Among 10 crystals that contain copper, the search looks for a volume per atom of 12.4 Å³, within 0.5 Å³. Each candidate is calculated in turn with r2SCAN+D3(BJ)-ATM in the unnamed code.

The mean atomic mass of each candidate is already known:

```
candidate    structure  mean atomic mass (u)
Ga2CuPSeS       C222_1                  57.5
CuBiCl4           C2/m                  69.1
AlCuO2            P3m1                  30.6
In2Cu2SeS3          C2                  66.5
InCu2Ag          P-6m2                  87.4
In2CuSnO6        P-6m2                  50.8
Ba2CuO2F          R-3m                  64.9
Cu3Au4PdSn4       C2/m                 130.0
CuScO2            R-3m                  35.1
GaCuTe2          I-42d                  97.1
```

Guide for crystals that contain copper, from earlier results: a higher mean atomic mass mostly comes with a larger volume per atom. Calculated first, AlCuO2 has a volume per atom of 10.9 Å³. To bring the value up, CuScO2 follows, whose mean atomic mass of 35.1 u is higher. Result: 12.6 Å³. This is the crystal that was sought, and the search ends.